Target: a shear modulus of 14.90 GPa, within 0.90 GPa, among 13 crystals that contain zinc. Candidates are calculated sequentially with SevenNet-0 in SevenNet.

Values of volume per atom from earlier calculations are available for all candidates:

| candidate | structure | volume per atom (Å³) |
|---|---|---|
| Zn2SiGeN4 | Pc | 11.1 |
| ZnCd3Te2Se2 | Cmm2 | 31.3 |
| Zr6ZnCu | Pm-3 | 20.7 |
| CaZn6CdS8 | P-42m | 22.2 |
| ZnCd2CuO4 | Pm | 14.3 |
| ZnAlGaSe4 | I-4 | 25.0 |
| Sr2Mn2ZnSn3 | I4mm | 26.9 |
| Zn2CdHgS4 | P3m1 | 23.3 |
| Ba2Ca2Zn3HgO8 | P4/mmm | 15.7 |
| Li3ZnSn | R3m | 17.0 |
| Ba2ZnB6O12 | R-3 | 12.0 |
| ZnSnSbAs | I2_12_12_1 | 29.2 |
| MgZnIn4S8 | F-43m | 22.6 |

Among crystals that contain zinc, a larger volume per atom has mostly gone with a lower shear modulus in earlier results. The search uses this to decide which candidate to try.

We begin with MgZnIn4S8, which gives 19.09 GPa. As the value exceeds the target, a crystal with a larger volume per atom is chosen next. This is Zn2CdHgS4, at 23.3 Å³, and the result is 19.73 GPa. Unexpectedly, Zn2CdHgS4 moves the result away from the target, indicating that more than the volume per atom is at work. Further candidates are therefore calculated. As the value exceeds the target, a crystal with a larger volume per atom is chosen next. This is ZnAlGaSe4, at 25.0 Å³, and the result is 20.29 GPa. Against the rule of thumb, ZnAlGaSe4 takes the value further from the target. Clearly the volume per atom is not all that matters, and the search goes on. Since the value is too high, ZnSnSbAs is tried next because of its larger volume per atom of 29.2 Å³. Its result is 12.83 GPa. Linear estimate for the volume per atom at the target: about 28.0 Å³. Nearest remaining candidate: Sr2Mn2ZnSn3, at 26.9 Å³, giving 15.00 GPa. The value is close enough to 14.90 GPa, so this is the crystal required.